Search among sheets that contain tellurium for a target effective electron mass

Among 9 sheets that contain tellurium, one with an effective electron mass of 1.3 mₑ is sought. The tolerance is 0.1 mₑ. Calculations use PBE in VASP and cover one candidate per run.

Known values of the band gap from earlier calculations are listed for all candidates.

| candidate | band gap (eV) |
|---|---|
| Bi5SbTe9 | 0.854 |
| YSnSbTe4 | 0.611 |
| Mo2TeSeS2 | 1.274 |
| Sc2TeSeS | 1.054 |
| Pd2Pt2TeSe4S3 | 1.312 |
| LaSnSbTe4 | 0.692 |
| ScSnSbTe4 | 0.616 |
| GeBi2Te3Se | 0.626 |
| W2Mo2Te4SeS3 | 1.180 |

The choice of candidates relies on earlier results for sheets that contain tellurium. There, the effective electron mass mostly rises with the band gap. Those with a larger band gap mostly have a larger effective electron mass.

The first candidate is LaSnSbTe4. Its effective electron mass comes out as 0.3 mₑ. The result falls short. The search moves to a larger band gap. The candidate is Pd2Pt2TeSe4S3, at 1.312 eV. The result is 1.3 mₑ. The tolerance is met. This crystal is the result of the search.